The objective is a change in volume per atom of -3.9 % for HfSeS (C2/m), to within 0.4 %, by adjusting the pressure. Each run is a PBE+D3(BJ) calculation in VASP 6.6.1. Only the following settings can be evaluated: 1.5, 3, 4.5 and 6 GPa.

The search begins at 4.5 GPa, which gives -9.1 %.

The value is too low, and one run alone does not indicate the direction of change. A second run at 3 GPa gives -6.7 %.

Using a linear estimate from the last two runs, the target lies at about 1.2 GPa. The nearest available setting, 1.5 GPa, gives -3.9 %.

This is within the tolerance of the target, and the search ends.